The search covers 12 crystals of four elements. Target: a maximum zone-centre phonon frequency without LO shift of 372 cm⁻¹, within 20 cm⁻¹. Each candidate is calculated in turn, with r2SCAN in VASP 6.6.1. Earlier calculations supply the volume per atom for each candidate. The table below gives them.

\begin{tabular}{lrr}
\hline
candidate & structure & volume per atom (Å³) \\
\hline
K2GaInS4 & I-4 & 27.043 \\
ScTaPb2O6 & P4/mmm & 13.488 \\
AlGaInP3 & P3m1 & 22.079 \\
CsKCdSe2 & P-4m2 & 35.554 \\
Al2InSbP2 & Imm2 & 24.667 \\
CdAg2GeTe4 & I-42m & 32.224 \\
SrTi2PbO6 & P4mm & 12.243 \\
In3CuP2Te2 & P-4m2 & 27.922 \\
In3SbAsP & Cm & 29.584 \\
MgCdTeS & P3m1 & 29.073 \\
In4SbAs2P & P-42m & 29.385 \\
SrLaAlO4 & I4mm & 12.669 \\
\hline
\end{tabular}

Earlier results for crystals of four elements show a trend. Those with a larger volume per atom mostly have a lower maximum zone-centre phonon frequency without LO shift. This guides the choice.

The opening candidate, In4SbAs2P, yields 287 cm⁻¹. This undershoots. The search turns to K2GaInS4, whose volume per atom is smaller at 27.043 Å³. The result is 362 cm⁻¹. This is the crystal sought. The search ends after two runs.